We sought the strain along [001] under uniaxial stress at which the volume per atom of YIr2Si2 (P4/nmm) reaches 16.516 Å³, within 0.010 Å³, using r2SCAN calculations in VASP. Runs can be performed at -2.4, -1.2, 0, +1.2 and +2.4 %, and at no other setting.

A first calculation at 0 % yielded 16.615 Å³.

So far the result is too high. It is known that stretching a crystal usually gives it more volume. The search therefore moves to -2.4 %. There the value is 16.491 Å³.

Since the results at -2.4 % and 0 % bracket the target, we next ran at -1.2 %, which lies between them, and obtained 16.552 Å³.

No available setting meets the tolerance. The results for -2.4 % and -1.2 %, two adjacent settings, lie on either side of 16.516 Å³. The better of these is -2.4 %, giving 16.491 Å³. Interpolating linearly between them, the target would be reached at about -1.9 %.